For W2MoSi6 (C222), we search for the share of Si replaced by Ge that yields a volume per atom of 14.551 Å³ within 0.080 Å³, running LDA calculations in Quantum ESPRESSO. Runs are available at 0, 16.7, 50, 83.3 and 100 % and at no other settings.

We begin at 16.7 % and obtain 13.306 Å³. The value lies below the target. One run alone does not reveal the direction, so we try 50 % next and obtain 13.807 Å³. From the last two runs, a linear estimate gives about 99 %. The nearest setting we can use is 100 %, which yields 14.588 Å³. This meets the target of 14.551 Å³ within the tolerance, so no further runs are needed.